The target was a formation energy of −0.794 eV/atom, within 0.100 eV/atom, and the candidates were 11 crystals of space group F-43m that contain oxygen. I calculated them one at a time with PBE in Quantum ESPRESSO 7.5.

Values of mean nearest-neighbour distance for all candidates were available from earlier calculations, as follows:

```
candidate   mean nearest-neighbour distance (Å)
KLiTi4O8                                  2.048
BaSrZrHfO6                                2.266
RbSrLaTeO6                                2.224
KSrZrBiO6                                 2.262
BaCaYAsO6                                 2.113
InCuIr4O8                                 2.094
KSrHfBiO6                                 2.253
Cd4SiSnO8                                 1.961
BaCaZrTiO6                                2.166
KSrTiBiO6                                 2.167
CsClO4                                    1.796
```

Among crystals of space group F-43m that contain oxygen, earlier results showed mean nearest-neighbour distance and formation energy mostly moving in opposite directions: a larger mean nearest-neighbour distance usually meant a lower formation energy. This guided the choice. The search began with BaSrZrHfO6, for which I got −3.310 eV/atom. The result fell short, so the next pick was Cd4SiSnO8, which has a smaller mean nearest-neighbour distance (1.961 Å). That gave −1.427 eV/atom. The result was below the target, so the next candidate needed a smaller mean nearest-neighbour distance. I chose CsClO4 (1.796 Å), which gave −0.651 eV/atom. After three runs, I stopped the search with nothing found. The target was −0.794 eV/atom. The results and the search rule put the wanted mean nearest-neighbour distance between 1.796 Å and 1.961 Å, and no candidate left untried had a mean nearest-neighbour distance there. The nearest we got was CsClO4, with −0.651 eV/atom.